# Finding a crystal with a wanted density of states near the Fermi level among crystals of two elements

Using BLYP in SIESTA 5.4.2, we will calculate the density of states near the Fermi level of 11 crystals of two elements one by one until we find one at 0.757 states/eV per atom, allowing a deviation of 0.030 states/eV per atom. As a preparation step, all crystal structures were relaxed with r2SCAN.

Before starting, here is the mean atomic mass of each candidate, which is already known.

\begin{tabular}{lr}
\hline
candidate & mean atomic mass (u) \\
\hline
Nb3Au4 (I4/mmm) & 152 \\
V3B2 (P4/mbm) & 35 \\
PdIr5 (P-3m1) & 178 \\
CoCu7 (P-6m2) & 63 \\
WN (wurtzite) & 99 \\
ScC (rock salt) & 28 \\
V3Cu2 (I4/mmm) & 56 \\
Ti3Ir (Pm-3n) & 84 \\
Ta5V (Cmmm) & 159 \\
CuIr (CsCl type) & 128 \\
CuIr (R-3m) & 128 \\
\hline
\end{tabular}

Here a trend helps: among crystals of two elements, a higher mean atomic mass mostly goes with a higher density of states near the Fermi level, according to earlier results. This guides which candidate to try next. The first candidate is ScC, and its density of states near the Fermi level comes out as 0.710 states/eV per atom. This is too low, so a crystal with a higher mean atomic mass is taken next: V3B2, with 35 u. It gives 0.361 states/eV per atom. This time the rule of thumb did not hold: V3B2 took us further from the target. Clearly the mean atomic mass is not the only factor, so we go on. Because the result is too low, we choose Ti3Ir, whose mean atomic mass of 84 u is higher. Its result is 1.452 states/eV per atom. A straight line through the last two results puts the target at a mean atomic mass of about 53 u. Among the crystals left, V3Cu2 comes nearest (56 u), and it gives 0.754 states/eV per atom. This crystal matches the target, which ends the search after four runs.